**Finding the biaxial strain in the (0001) plane that gives TaV2MoCN3 (P3m1) a chosen density**

Here the task is to find the biaxial strain in the (0001) plane that brings the density of TaV2MoCN3 (P3m1) to 9.002 g/cm³, with a tolerance of 0.030 g/cm³. The runs are done with MACE-MPA-0 in MACE 0.3.16. Keep in mind that the only settings I am able to compute are -2.4, -1.2, 0, +1.2 and +2.4 %.

To start, I take 0 % and get 9.151 g/cm³. Since the value is too high and stretching a crystal usually lowers its density, I shift to +1.2 %. The result there is 9.002 g/cm³. This is close enough to the target of 9.002 g/cm³, and the search ends after two runs.